Aim: find the biaxial strain in the (10-10) plane at which CdHgS2 (R3m) has a volume per atom of 26.210 Å³ (tolerance 0.030 Å³). Method: mBEEF, run in VASP. The available settings are -0.75, 0, +0.75 and +1.5 %. No runs are possible between or beyond them.

Starting at 0 % gives 26.009 Å³.

+1.5 % next, because the value is too low and stretching a crystal usually gives it more volume. Result: 26.404 Å³.

A straight line through the last two runs reaches the target at about +0.76 %. Nearest available setting is +0.75 %, which gives 26.205 Å³.

Inside the tolerance, so search finished. Total: three runs.